**Search over the strain along [1-100] under uniaxial stress for a target minimum direct gap in LiNbO3 (R-3c)**

We determine the strain along [1-100] under uniaxial stress at which the minimum direct gap of LiNbO3 (R-3c) reaches 2.619 eV within 0.005 eV, using PBEsol calculations in VASP. Calculations are available only at the following settings: 0, +1, +2 and +3 %.

At 0 %, the initial calculation yields 2.646 eV. An extreme setting was tried first. Its result was too high, which leaves only the settings on one side of it. Of these, +1 % is run next and gives 2.621 eV. As this is within tolerance of the target value, no further runs are needed.